### Search for a target ionisation energy among films with (11-20) faces

To find which of 11 films with (11-20) faces has an ionisation energy of 4.995 eV within 0.040 eV, candidates are calculated singly with PBEsol in GPAW. Structures used here come from an earlier relaxation with LDA.

Earlier calculations give the band gap for every candidate, as listed below.

\begin{tabular}{lrrr}
\hline
candidate & crystal structure & film & band gap (eV) \\
\hline
CsICl2(11-20) & R-3m & 9.0 Å & 2.04 \\
LiGaO2(11-20) & R-3m & 8.7 Å & 2.76 \\
ZnCdO2(11-20) & R3m & 6.6 Å & 0.90 \\
NaYF4(11-20) & – & 8 Å, Y at the surface & 6.16 \\
AlInSbP(11-20) & R3m & 8.4 Å & 0.92 \\
Ga2AsP(11-20) & R3m & 7.8 Å & 1.00 \\
BiSb(11-20) & R3m & 6.6 Å & 0.22 \\
MnCdTe2(11-20) & P-3m1 & 4.1 Å & 0.46 \\
Cd2TeSe(11-20) & P3m1 & 6.6 Å & 1.76 \\
GaAlP2(11-20) & P3m1 & 9.6 Å & 1.61 \\
Cd2TeS(11-20) & P3m1 & 4.3 Å & 2.33 \\
\hline
\end{tabular}

Earlier data on films with (11-20) faces show that the ionisation energy is mostly higher where the band gap is larger. This holds for films with (11-20) faces and directs the search. First, LiGaO2(11-20) is calculated: 5.911 eV. The target lies below this value, so ZnCdO2(11-20), at a smaller band gap of 0.90 eV, is calculated next: 5.736 eV. Since the value is above the target, BiSb(11-20) is chosen for its smaller band gap of 0.22 eV. Its result is 4.371 eV. A straight line through the last two points suggests a band gap of about 0.53 eV, so MnCdTe2(11-20), with 0.46 eV, is next. It gives 4.978 eV. This is the crystal that was looked for, and the search ends.